We want the biaxial strain in the (0001) plane at which AlPO4 (P3_121) has a strain normal to the plane of -0.551 %. A tolerance of 0.060 % is allowed. The runs use PBE in GPAW. Only -2, -1, +1 and +2 % can be used as settings.

The first run is at +1 %. It gives -0.297 %. The current result is too high. We know that a crystal that is stretched in a plane usually gets thinner across it. So we move to +2 %. The result there is -0.578 %. Close enough. The search stops after two runs. For exactly -0.551 %, interpolation gives a setting of about +1.90 %.